## Search over strain along [010] under uniaxial stress for a chosen mean nearest-neighbour distance in CdSn2O3 (C2/m)

At which strain along [010] under uniaxial stress does the mean nearest-neighbour distance of CdSn2O3 (C2/m) come to 2.194 Å, within 0.001 Å? Calculations with PBE in the unnamed code are used to answer this. Calculations are available only at the following settings: -2.4, -1.2, 0, +1.2 and +2.4 %.

The first run, at +2.4 %, gives 2.206 Å.

Because stretching a crystal usually moves its atoms apart, a value that is too high points the search towards +1.2 %, where the result is 2.200 Å.

The last two runs, joined by a straight line, point to about 0.0 %. The nearest setting that can be used is 0 %, giving 2.194 Å.

This is within the tolerance, and the search ends after three runs.